## Search for the share of Te replaced by Se that gives GaTe (single layer) a target mean nearest-neighbour distance

For GaTe (single layer), the share of Te replaced by Se is varied until the mean nearest-neighbour distance equals 2.542 Å within 0.005 Å. All runs use PET-OMat-S in UPET. Runs can be performed at the following settings only: 0, 33.3, 66.7, 83.3 and 100 %.

First, 66.7 % is tried, giving 2.505 Å. The result falls short of the target. To learn the direction, a second run is made at 100 %. It gives 2.477 Å. The last two runs, joined by a straight line, point to about 23 %. At 33.3 %, the nearest available, 2.543 Å is obtained. The target is reached within the tolerance, and the search is stopped.